Which of 9 crystals of space group I-4m2 that contain sulfur has an effective electron mass of 0.170 mₑ, within 0.009 mₑ? The effective electron mass is calculated with r2SCAN in VASP, one candidate at a time. These calculations start from structures relaxed with PBEsol. Previous work has computed the band gap for each candidate. The table collects these values.

| candidate | band gap (eV) |
|---|---|
| Zn2HgSe2S | 0.904 |
| Zn5TeS4 | 1.595 |
| Mg2HgSe2S | 1.558 |
| Cd5TeS4 | 0.959 |
| MgHg2S3 | 0.900 |
| Mg5TeS4 | 2.240 |
| CaLiAgS2 | 1.202 |
| ZrHfSi2S8 | 1.973 |
| Cd2HgSe2S | 0.531 |

Among crystals of space group I-4m2 that contain sulfur, a larger band gap usually goes with a larger effective electron mass. The search uses this as a guide.

The first calculation is for Mg5TeS4. It yields 0.313 mₑ.

This is above the target. A candidate with a smaller band gap should help, and Zn5TeS4 has one, at 1.595 eV. Its result is 0.185 mₑ.

By a linear estimate, the target sits at a band gap of about 1.519 eV. The best match left is Mg2HgSe2S, whose band gap is 1.558 eV. The calculation gives 0.169 mₑ.

Mg2HgSe2S meets the target with 0.169 mₑ. That took three runs.